Using LDA in SIESTA, the effective electron mass is calculated for one candidate after another, in order to find which of 10 crystals of three elements reaches 0.21 mₑ within 0.02 mₑ.

Earlier calculations give the following values of band gap for the candidates.

\begin{tabular}{lrr}
\hline
candidate & structure & band gap (eV) \\
\hline
HfSiC2 & P6\_3mc & 0.96 \\
Mg3Se2S & Cmc2\_1 & 2.77 \\
MgHgS2 & P6\_3mc & 0.86 \\
BaTiO3 & P4mm & 1.77 \\
YAgF4 & R-3m & 2.05 \\
Ge3SnO8 & Immm & 0.90 \\
LiGaS2 & P3m1 & 0.64 \\
LiZnSb & P6\_3mc & 0.39 \\
Al2AsP & R3m & 1.28 \\
In2SeS & P-3m1 & 0.46 \\
\hline
\end{tabular}

The choice is guided by earlier results for crystals of three elements: where the band gap is larger, the effective electron mass is mostly larger as well.

The first crystal calculated is HfSiC2, with a result of 0.29 mₑ.

To lower the result, the search moves to a smaller band gap: LiGaS2, with 0.64 eV, gives 0.18 mₑ.

The last two results, joined by a straight line, point to a band gap of about 0.73 eV. The nearest candidate left is MgHgS2 (0.86 eV), which gives 0.11 mₑ.

Against the rule of thumb, the result for MgHgS2 lies further from the target. Evidently the band gap does not account for everything, and the search goes on. To raise the result, the search moves to a larger band gap: Ge3SnO8, with 0.90 eV, gives 0.19 mₑ.

The search is thus complete: this crystal meets the requirement within the tolerance.